# Finding a crystal of the required maximum zone-centre phonon frequency without LO shift among crystals that contain oxygen

The question is which of 11 crystals that contain oxygen has a maximum zone-centre phonon frequency without LO shift of 257.7 cm⁻¹, to within 10.0 cm⁻¹. The maximum zone-centre phonon frequency without LO shift is calculated for one candidate at a time with MACE-MPA-0 in MACE 0.3.16.

The mean nearest-neighbour distance of each candidate is known from earlier calculations:

| candidate | mean nearest-neighbour distance (Å) |
|---|---|
| Sc3InO6 (R-3) | 2.087 |
| NaScSn2O6 (C2/m) | 2.042 |
| Ca5CdO6 (Cm) | 2.297 |
| Au8SO3 (P-42m) | 2.096 |
| In2CuSnO6 (P-6m2) | 2.033 |
| LaSc2BO6 (R32) | 1.806 |
| Ni2TeO6 (P4_2/mnm) | 1.951 |
| La2ScAl3O9 (P-3m1) | 2.025 |
| Sc2SnPbO6 (P4/mmm) | 2.159 |
| Pb3SeO2 (I4/mmm) | 2.542 |
| NaZr2BiO6 (R3) | 2.138 |

As a guide: in earlier results for crystals that contain oxygen, a larger mean nearest-neighbour distance usually came with a lower maximum zone-centre phonon frequency without LO shift.

1. A first run on La2ScAl3O9 returns a maximum zone-centre phonon frequency without LO shift of 791.1 cm⁻¹.
2. Since that is too high, Pb3SeO2 is run next for its larger mean nearest-neighbour distance (2.542 Å). It gives 263.5 cm⁻¹.

This crystal is the one sought, and the search ends.